We sought the pressure at which the density of TiRu (CsCl type) reaches 8.48 g/cm³, within 0.01 g/cm³, using PBE calculations in CP2K. Within this study, runs can be made at 0, 1.5, 3, 4.5 and 6 GPa and at no other setting.

Our initial setting of 0 GPa gives 8.41 g/cm³. At this stage the result was too low. It is known that pressure raises the density, so 1.5 GPa was chosen next, giving 8.47 g/cm³. The result agrees with the target of 8.48 g/cm³ within the tolerance, so the search stopped here.